At which pressure does the density of CoP (Pnma) hit 7.05 g/cm³, within 0.02 g/cm³? We find out by running PBEsol calculations in the unnamed plane-wave code. For this study, runs are limited to -2, -1, 0, 0.3, 0.7, 1.5, 3, 5, 7.5 and 10 GPa, with nothing in between.

Our first run is at -1 GPa. It comes out at 6.72 g/cm³. So far the result is too low. We know that pressure raises the density, so that points to 3 GPa as the next setting. It gives 6.84 g/cm³. The straight line through the two most recent runs hits the target around 10.00 GPa. At 10 GPa, the nearest available setting, we get 7.04 g/cm³. That is inside the tolerance, so the search stops here after three runs.

To keep things easy to follow, all runs so far are collected below in the order they were done.

| pressure (GPa) | density (g/cm³) |
|---|---|
| -1 | 6.72 |
| 3 | 6.84 |
| 10 | 7.04 |